We want to find the strain along [1-100] under uniaxial stress at which the volume per atom of Bi4As2Se3 (P-3m1) reaches 27.85 Å³, within 0.02 Å³. To answer this, we run r2SCAN+D3(BJ) calculations in VASP 6.6.1. Keep in mind that runs are possible at -1.5, -0.75, 0, +0.75 and +1.5 % and at no other settings.

We begin at +0.75 %, which gives 28.00 Å³. The result is too high. Physics helps with the next choice here: stretching a crystal usually gives it more volume. Following this, we move to -0.75 %, which gives 27.85 Å³. Since this falls within the tolerance, the search ends after two runs.